# Search over biaxial strain in the (100) plane for the mean nearest-neighbour distance of CaClF (P4/nmm)

This section finds, by PET-MAD-S 1.6 calculations in UPET, the biaxial strain in the (100) plane at which the mean nearest-neighbour distance of CaClF (P4/nmm) comes within 0.0006 Å of 2.5456 Å. Calculations are available only at 0, +1.2, +2.4 and +3.6 %.

The first run, at 0 %, gives 2.5498 Å. Run 1 was placed at a boundary setting and returned a value above the target. All remaining candidates lie on one side of it. The next run, at +2.4 %, returned 2.5417 Å. By a linear estimate from the two latest runs, the target lies at about +1.2 %. The run is made at +1.2 %, the nearest possible setting, and gives 2.5453 Å. This is within the tolerance of the target, and the search ends.